The aim is to find the biaxial strain in the (0001) plane for which Tl2SnAs2S6 (P-3) has a strain normal to the plane of 2.5 %, to within 0.2 %. Calculations with r2SCAN, carried out in GPAW 26.7.0, serve this purpose. Calculations can be performed only at the following settings: -2.4, -1.2, +1.2 and +2.4 %.

The starting point is +1.2 %, which gives -0.8 %. It is known that a crystal that is stretched in a plane usually gets thinner across it. As the value at this stage is too low, the search proceeds to -1.2 %, which gives 1.0 %. A straight line through the last two runs reaches the target at about -3.2 %. The nearest available setting is -2.4 %, which gives 2.4 %. With this result the target of 2.5 % is met within the tolerance, and the search is complete.